The question was which of 11 crystals that contain ruthenium had a density of states near the Fermi level of 0.59 states/eV per atom, within 0.04 states/eV per atom. I calculated the density of states near the Fermi level for one candidate at a time with optB88-vdW in SIESTA. All structures had been relaxed with PBEsol first, and the calculations here were done on those.

Each candidate's mean atomic mass was known in advance and is given here.

| candidate | structure | mean atomic mass (u) |
|---|---|---|
| CoRuSi2 | P4/mmm | 54.04 |
| CoRu5 | P-6m2 | 94.05 |
| NaLaRu2O6 | P4/mmm | 46.00 |
| TiRuO4 | Cmmm | 35.49 |
| Co3RuSi4 | R3 | 48.78 |
| Ni3Ru | Pmmn | 69.29 |
| Ni3RuSi4 | R3 | 48.69 |
| VRu2N3 | P-6 | 49.18 |
| AlRuBi2O6 | P4/mmm | 64.20 |
| VRuBi2O6 | P4/mmm | 66.60 |
| CoIr2Ru | Cm | 136.11 |

Among crystals that contain ruthenium, earlier results showed mean atomic mass and density of states near the Fermi level mostly rising together: a higher mean atomic mass usually meant a higher density of states near the Fermi level. This guided the choice.

First I calculated Co3RuSi4. Its density of states near the Fermi level was 0.73 states/eV per atom.

The result was above the target, so the next candidate needed a lower mean atomic mass. I chose TiRuO4 (35.49 u), which gave 0.59 states/eV per atom.

That was within the tolerance of the target, so this crystal was the one I was looking for.